Target: an elastic constant C33 of 41.41 GPa, within 2.00 GPa, among 10 crystals of space group P-6m2. Each candidate is calculated with PET-OMat-S+D3(BJ) in UPET 0.3.1, one after the other.

For each candidate, the formation energy is already known from earlier calculations:

| candidate | formation energy (eV/atom) |
|---|---|
| CsZnAs | -0.39 |
| Sr3Se2S | -2.12 |
| WMoTe4 | -0.18 |
| GaTlSeS | -0.35 |
| Ca3Se2S | -2.10 |
| CsZnP | -0.39 |
| AlInTe2 | -0.27 |
| InSe | -0.49 |
| CsZnSb | -0.32 |
| GaTlS2 | -0.41 |

Among crystals of space group P-6m2, a higher formation energy mostly goes with a lower elastic constant C33, according to earlier results. This guides the choice of candidates.

1. First calculated is Sr3Se2S. Its elastic constant C33 comes out as 95.82 GPa.
2. Too high. The next candidate, InSe, has a higher formation energy of -0.49 eV/atom and gives 40.76 GPa.

With this value inside the tolerance, the crystal is the one sought, and the workflow finishes after two runs.